For CoPtO2 (R-3m), the strain along [0001] under uniaxial stress that gives a density of states near the Fermi level of 0.157 states/eV per atom, within 0.007 states/eV per atom, is sought here with AM05 in SIESTA. The accessible settings are limited to -1.5, 0, +1.5 and +3 %, and no intermediate values can be run.

A first run at 0 % yields 0.207 states/eV per atom. This is too high, and one run does not show which way to go, so a second run is made at +1.5 %. It gives 0.256 states/eV per atom. Drawing a straight line through the last two results points to about -1.5 %. At -1.5 %, the nearest setting available, the result is 0.162 states/eV per atom. The search is complete, since this value is within the tolerance.

Listed in the following table are all runs, in the order they were made.

| strain (%) | DOS within 0.2 eV of the Fermi level (states/eV per atom) |
|---|---|
| 0 | 0.207 |
| 1.5 | 0.256 |
| -1.5 | 0.162 |